Among 12 crystals of space group Amm2, which reaches a longitudinal speed of sound of 2.84 km/s to within 0.20 km/s? Calculations with UPET at the PET-OMAD-S level, one crystal at a time, decide it. The mean atomic mass is already known for all candidates:

| candidate | mean atomic mass (u) |
|---|---|
| TaNbV4N6 | 46.8 |
| Ti2Ru3MoSi3 | 64.3 |
| ZrNb3CN3 | 53.0 |
| Ta2WCN2 | 97.6 |
| Ta2Ru3MoSi3 | 93.9 |
| Ba2Ge5Sn | 94.6 |
| Zr3HfSi8 | 56.4 |
| Cu8SbAs3 | 71.2 |
| Ti3W3Si4 | 80.7 |
| Nb3B2C | 52.1 |
| Ti2VPd3Ge3 | 76.0 |
| La2Hg3Pt3 | 183.1 |

Following earlier results for crystals of space group Amm2, in which a higher mean atomic mass mostly came with a lower longitudinal speed of sound, the choice is made accordingly.

1. The search begins with Ti3W3Si4, at 6.12 km/s.
2. Since the value is too high, we pick Ta2WCN2 with its higher mean atomic mass (97.6 u) and obtain 6.22 km/s.
3. The result for Ta2WCN2 went against the expected trend, so factors besides the mean atomic mass matter. The search goes on. Since the value is too high, we pick La2Hg3Pt3 with its higher mean atomic mass (183.1 u) and obtain 2.92 km/s.

The result is within tolerance, so this is the crystal sought, and the search ends after three runs.